To find the strain along [110] under uniaxial stress at which LaOF (P4/nmm) has a minimum direct gap of 4.526 eV (within 0.010 eV), I ran PBEsol calculations in VASP 6.6.1. Only -3.6, -2.4, -1.2 and 0 % are available as settings for the runs.

A first calculation at 0 % returns 4.745 eV. The opening run was at the limit of the settings and gave too high a value. All other settings are therefore on the same side, and −1.2 % came next. It returned 4.683 eV. From the last two runs, a linear estimate lands at about −4.2 %. At −3.6 %, the closest setting available, the result is 4.530 eV. That meets the target within the tolerance, and the search ends there.